Our goal is a crystal with a mean nearest-neighbour distance of 2.877 Å, allowing 0.040 Å either way. There are 15 crystals that contain zirconium to choose from, and each calculation, done with PBEsol in the unnamed code, covers one of them. For every candidate the mean atomic mass is already known. Here it is:

| candidate | structure | mean atomic mass (u) |
|---|---|---|
| ZrHf | WC type | 134.86 |
| ZrTiCN | R3m | 41.28 |
| ZrHf3Mo2N6 | R3 | 75.22 |
| BaSrZr2O6 | Amm2 | 50.34 |
| ZrNiF6 | Fm-3m | 32.99 |
| ZrTiV2O8 | P1 | 30.75 |
| ZrNbSi8Ge2 | Amm2 | 46.17 |
| Zr2SiGeO8 | I-4m2 | 34.26 |
| Zr3Mn3Ir3SiGe2 | Imm2 | 99.04 |
| ZrTa6C7 | Immm | 90.07 |
| Zr3C2N | P6_3/mcm | 51.95 |
| Zr2Mo2SiC3 | P6_3mc | 54.81 |
| Zr3TiO8 | Pm-3m | 37.46 |
| Zr3Ag3Au2 | Pmm2 | 123.90 |
| ZrInN2 | P4/mmm | 58.51 |

To choose the next candidate, we use a trend from earlier results for crystals that contain zirconium: where the mean atomic mass is higher, the mean nearest-neighbour distance is mostly larger too.

We start with Zr3Mn3Ir3SiGe2, which gives 2.631 Å.

This is too low, so a crystal with a higher mean atomic mass is chosen next: Zr3Ag3Au2, with a mean atomic mass of 123.90 u. It gives 2.876 Å.

The result is close enough, so the search can stop here with this crystal.